Using VASP at the LDA+SOC level, I search 8 crystals that contain vanadium for a density of states near the Fermi level of 0.688 states/eV per atom, with a tolerance of 0.050 states/eV per atom, calculating one candidate at a time. All structures were relaxed with r2SCAN prior to the calculations reported here.

Below, the candidates are listed with their mean atomic mass, which is already known.

| candidate | structure | mean atomic mass (u) |
|---|---|---|
| VRu | CsCl type | 76 |
| VCu | CsCl type | 57 |
| VAl2Mo5 | P-4m2 | 73 |
| VWSiC | Pmm2 | 69 |
| VPt | CsCl type | 123 |
| VMo2SiC4 | P3m1 | 40 |
| VO2 | P4_2/mnm | 28 |
| VRh | CsCl type | 77 |

Since earlier results for crystals that contain vanadium mostly pair a higher mean atomic mass with a higher density of states near the Fermi level, I use the mean atomic mass to pick which candidate to try.

A first calculation for VRh yields 1.780 states/eV per atom.

Since the value is too high, the next candidate should have a lower mean atomic mass. I take VO2 (28 u), which yields 0.665 states/eV per atom.

The value agrees with 0.688 states/eV per atom within the tolerance, so this crystal is the answer to the search.